The aim was a density of states near the Fermi level of 0.27 states/eV per atom for Cu3SbS4 (I-42m), to within 0.02 states/eV per atom, by adjusting the share of S replaced by N. The calculations used r2SCAN+SOC in the unnamed code. Structural relaxation was carried out separately, with r2SCAN, prior to these calculations. Please keep in mind that only 0, 6.25, 12.5 and 25 % can be computed. Intermediate settings are not accessible.

At 0 %, the calculation gives 0.24 states/eV per atom. Since the starting point was an extreme setting and the result was too low, the search can only move in one direction. The next candidate is 12.5 %, and it yields 0.40 states/eV per atom.

The target lies between the results at 0 % and 12.5 %, so the next run was at 6.25 %, between the two. It gave 0.32 states/eV per atom. Neither 0 % nor 6.25 % gives a result within the tolerance, although the target of 0.27 states/eV per atom lies between their results and the two are neighbouring settings. The search therefore ends with no match. The better of the two is 0 %, at 0.24 states/eV per atom, and a straight line between the results would meet the target near 2.3 %.

The table that follows lists each of the runs described above, in the order in which they were carried out.

```
share replaced (%)  DOS within 0.4 eV of the Fermi level (states/eV per atom)
0                                                                        0.24
12.5                                                                     0.40
6.25                                                                     0.32
```